Finding the biaxial strain in the (001) plane that gives LaLuAl2O6 (I-42m) the wanted band gap

This search concerns LaLuAl2O6 (I-42m). We want the biaxial strain in the (001) plane at which its band gap is 4.054 eV, within 0.010 eV. All runs use PBE in the unnamed code. Pick the setting from this list: 0, +1, +2 and +3 %. Other values cannot be run.

The first run is at +1 %. It gives 3.969 eV.

Too low. With only one run, the direction is unknown. So we try 0 % next and get 3.881 eV.

From the last two runs, a straight line points to about +2.0 %. We use +2 %, the nearest available setting. The result is 4.052 eV.

That meets the target of 4.054 eV. No more runs are needed.